Among 9 crystals of space group Immm that contain platinum, which one has a bulk modulus of 178.90 GPa, within 5.00 GPa? We calculate the bulk modulus one candidate at a time with PET-OMat-S in UPET. To start with, this is the formation energy of each candidate from earlier calculations:

| candidate | formation energy (eV/atom) |
|---|---|
| VPt2 | -0.56 |
| Pt2Os | 0.13 |
| Al6Co2Pt | -0.50 |
| Ni4PtSi10 | -0.36 |
| FeCoNi5Pt | -0.06 |
| MnNi5PtRu | -0.03 |
| FeCo5NiPt | -0.03 |
| Pt4Ru | 0.00 |
| Co2PtGe6 | -0.20 |

We lean on earlier results for crystals of space group Immm that contain platinum here, which show that those with a higher formation energy mostly also have a higher bulk modulus.

1. Our first pick is Co2PtGe6. It comes out at 118.24 GPa.
2. Since that is too low, Pt4Ru, with a higher formation energy of 0.00 eV/atom, is next. Result: 248.87 GPa.
3. The linear estimate from the last two results is a formation energy of about -0.11 eV/atom. Of those left, FeCoNi5Pt is nearest, with -0.06 eV/atom, and it comes out at 195.58 GPa.

Let me sum up where we are. The rule behind the search, together with the results in hand, narrows the formation energy of the crystal we need to the range from -0.20 eV/atom to -0.06 eV/atom. None of the remaining untried candidates sits inside it, so the search stops here. The closest value we saw was 195.58 GPa, and it belongs to FeCoNi5Pt.